Picking a crystal with a set transverse speed of sound from crystals of four elements

To find a crystal among 12 crystals of four elements with a transverse speed of sound of 3.518 km/s (within 0.080 km/s), I calculated candidates one at a time using PET-OMat-S in UPET. Here is the volume per atom for each candidate, taken from earlier calculations:

\begin{tabular}{lrr}
\hline
candidate & structure & volume per atom (Å³) \\
\hline
Ga7Sb2As2P3 & R3m & 24.18 \\
GaIn6As6P & R3m & 28.40 \\
K2FeAuH6 & P4/mmm & 12.44 \\
BaZrInSi2 & Cmmm & 24.77 \\
Mg2Cu2SnSb & Pmn2\_1 & 20.12 \\
NbCrWSi6 & I4mm & 13.51 \\
VNi2RuSi8 & P4/mmm & 14.16 \\
V2CrWN2 & P4mm & 10.53 \\
Ga2BAsP2 & I-4m2 & 18.29 \\
Al6NiCu2Ru3 & Cmmm & 13.23 \\
BaMg2PbSb & Pmm2 & 30.94 \\
Sc2Zr4GaTe2 & Amm2 & 21.91 \\
\hline
\end{tabular}

For crystals of four elements, earlier results suggest that a larger volume per atom usually comes with a lower transverse speed of sound, so the choice follows that trend.

I began with BaMg2PbSb and got a transverse speed of sound of 1.677 km/s.

To bring the value up, Ga2BAsP2 is next, as its volume per atom is smaller (18.29 Å³). The result is 3.539 km/s.

This crystal matches 3.518 km/s within tolerance, which ends the search.